## Which strain along [110] under uniaxial stress gives Na2Te (antifluorite) the wanted uniaxial stress

Calculations with PBEsol in Quantum ESPRESSO 7.5 serve to determine the strain along [110] under uniaxial stress at which Na2Te (antifluorite) reaches a uniaxial stress of -0.5 GPa, within 0.1 GPa. Calculations can be carried out only at the following settings: -1.6, -0.8, +0.8 and +1.6 %.

A first run at +0.8 % yields 0.2 GPa. Because more stretching needs more tensile stress, a value that is too high indicates which side to search next. The choice is -1.6 %, giving -0.5 GPa. The search is complete, since this value is within the tolerance.